**Screening crystals of two elements by refractive index**

We have 11 crystals of two elements and want the one whose refractive index is 2.23, give or take 0.03. Using LDA in VASP, we compute the refractive index candidate by candidate.

Here is the band gap for each candidate, taken from earlier calculations.

```
candidate    structure  band gap (eV)
BN         zinc blende           4.38
ZrO2            Pca2_1           3.86
AlN           wurtzite           4.37
SiO2          fluorite           1.84
In2O3             R-3c           1.27
CsCl         CsCl type           4.97
SiO2          P4_32_12           5.51
HfO2            P2_1/c           3.93
SiO2            C222_1           5.51
MgS        zinc blende           3.37
TiO2              Pbcn           2.62
```

The choice is guided by earlier results for crystals of two elements, in which those with a larger band gap mostly have a lower refractive index. The first candidate is ZrO2, and its refractive index comes out as 2.35. Above the target, so we choose AlN, whose band gap of 4.37 eV is larger, and obtain 2.12. A linear estimate from the last two results points to a band gap of roughly 4.13 eV. The closest remaining candidate is HfO2, at 3.93 eV, which gives 2.22. HfO2 meets the target with 2.22, after three runs in total.